A target elastic constant C13 among crystals that contain lithium

Among 14 crystals that contain lithium, we look for one whose elastic constant C13 is 49.24 GPa, to within 2.00 GPa. Each candidate is calculated in turn with PBEsol, using the unnamed code. The following table gives, for each candidate, the mean nearest-neighbour distance obtained in earlier calculations.

```
candidate    structure  mean nearest-neighbour distance (Å)
Li5TiAs2N       P4/mmm                                 2.19
Sr2Li2SeSF2       P4mm                                 2.46
Li6BrClO2       P4/mmm                                 2.09
Li2HfWO6          P4/m                                 2.01
Li5HfAs2N       P4/mmm                                 2.23
LiRhO2            R-3m                                 2.08
LiAlTe2          I-42d                                 2.65
Na2LiCuTe2       P-6m2                                 2.81
LiCoO2            R-3m                                 1.95
LiScNCl            R3m                                 2.28
LiWO3             R-3c                                 1.96
Li2ScInO4        I-4m2                                 2.12
Li2HgSiSe4       I-42m                                 2.39
LiGaSe2          I-42d                                 2.44
```

In earlier results for crystals that contain lithium, the crystals whose mean nearest-neighbour distance is larger mostly have an elastic constant C13 that is lower. This trend guides the choice.

We begin with LiWO3 and obtain 116.75 GPa. To bring the value down, we move to a larger mean nearest-neighbour distance and take LiAlTe2, at 2.65 Å. The calculation gives 26.34 GPa. A straight line through the last two results puts the target at a mean nearest-neighbour distance of about 2.48 Å. Of the remaining candidates, Sr2Li2SeSF2 comes nearest, at 2.46 Å, and it gives 34.30 GPa. A straight line through the last two points meets the target at a mean nearest-neighbour distance of about 2.10 Å. The nearest candidate left, Li6BrClO2 with 2.09 Å, gives 32.91 GPa. Against expectation, Li6BrClO2 ends up further from the target. The mean nearest-neighbour distance is a guide, not a law, and the search continues. Since the value is too low, the next candidate is Li2HfWO6, with a smaller mean nearest-neighbour distance of 2.01 Å. Its result is 48.14 GPa. With this, the crystal that matches the target of 49.24 GPa has been found.